The task is to find, among 14 crystals of space group P4_2/mnm, one with a transverse speed of sound of 3.30 km/s ± 0.10 km/s. The candidates are calculated one after another with MACE-MPA-0 in MACE 0.3.16.

The table below gives the mean nearest-neighbour distance of every candidate, taken from earlier calculations.

| candidate | mean nearest-neighbour distance (Å) |
|---|---|
| CdBi2O6 | 2.1717 |
| ZnO | 1.9726 |
| Al2TeO6 | 1.9142 |
| NbNi4P2 | 2.2739 |
| Be3B2O6 | 1.5476 |
| NbO2 | 2.0244 |
| TiO2 | 1.9600 |
| SnO2 | 2.0861 |
| MgCu4P2 | 2.3841 |
| GeO2 | 1.8992 |
| CaBi2O6 | 2.1768 |
| Ti2Sn3O10 | 2.0031 |
| HfO2 | 2.0969 |
| Ni2TeO6 | 1.9509 |

For crystals of space group P4_2/mnm, earlier results suggest that a larger mean nearest-neighbour distance usually comes with a lower transverse speed of sound, so the choice follows that trend. The calculation for GeO2, the first candidate, gives a transverse speed of sound of 4.67 km/s. The last value is too high. Choosing a larger mean nearest-neighbour distance leads to CaBi2O6, with a mean nearest-neighbour distance of 2.1768 Å, which gives 2.52 km/s. The last two points, taken on a straight line, give about 2.0761 Å as the mean nearest-neighbour distance for the target. The nearest remaining crystal is SnO2, at 2.0861 Å, and it yields 3.56 km/s. Linear estimate from the last two results: the target should lie at a mean nearest-neighbour distance near 2.1088 Å. The closest remaining candidate is HfO2, with 2.0969 Å. Its result is 3.36 km/s. This matches the target of 3.30 km/s within the tolerance. The crystal sought has been found.